### Biaxial strain in the (001) plane as a means to set the density of Si13Ge3 (Cm)

The question is at which biaxial strain in the (001) plane the density of Si13Ge3 (Cm) reaches 3.009 g/cm³, within 0.006 g/cm³. Calculations with Tersoff in LAMMPS 22 Jul 2025 answer it. The available runs are limited to -1.6, -0.8, 0, +0.8 and +1.6 %.

The search starts at 0 %. This gives 2.953 g/cm³.

The next run uses -1.6 % and gives 3.011 g/cm³. This choice follows from the last result, which was too low, and from the fact that stretching a crystal usually lowers its density. The result is close enough to the target. The search took two runs.